Task: among 12 point defects in crystals that contain tin, find one with a change in volume per atom of −4.1 % ± 0.4 %. Candidates are calculated one by one with r2SCAN+D3(BJ) in VASP 6.6.1.

The table below lists the distance to the site's neighbours for each candidate, as obtained in earlier calculations.

| candidate | crystal structure | defect | mean distance to neighbours (Å) |
|---|---|---|---|
| ZnSnTe2 | R3m | Cu-doped, cell of 28 atoms | 2.51 |
| ZrSnSe4 | P-3m1 | Ti-doped, cell of 24 atoms | 2.60 |
| SnS2 | CdI2 type | Li-doped, cell of 27 atoms | 2.60 |
| SnSeS | Pm | 12.5% I | 3.03 |
| GeSnS4 | P3m1 | 25% Cl | 2.68 |
| TiSnSe2S2 | P3m1 | As-doped, cell of 24 atoms | 2.67 |
| Sn2Se3S | P-3m1 | 25% Nb | 2.64 |
| Sn3Se4S2 | P-3m1 | P-doped, cell of 36 atoms | 2.59 |
| ZrSnS4 | P3m1 | Al-doped, cell of 24 atoms | 2.46 |
| CuAu2Sn3 | P6_3/mmc | 25% Ga | 2.78 |
| TaSnSeS3 | Pm | Sb-doped, cell of 24 atoms | 2.67 |
| PtSnSe2S2 | P3m1 | Ga-doped, cell of 24 atoms | 2.54 |

In earlier results for point defects in crystals that contain tin, the change in volume per atom is mostly larger where the distance to the site's neighbours is larger. This was taken as a guide for the search among point defects in crystals that contain tin.

Starting with GeSnS4 with 25% Cl, a change in volume per atom of 5.2 % is obtained. Above target, hence a candidate with a smaller distance to the site's neighbours: Al-doped ZrSnS4 (distance to the site's neighbours 2.46 Å) gives −3.7 %. The crystal sought is therefore this one. No further candidates were examined.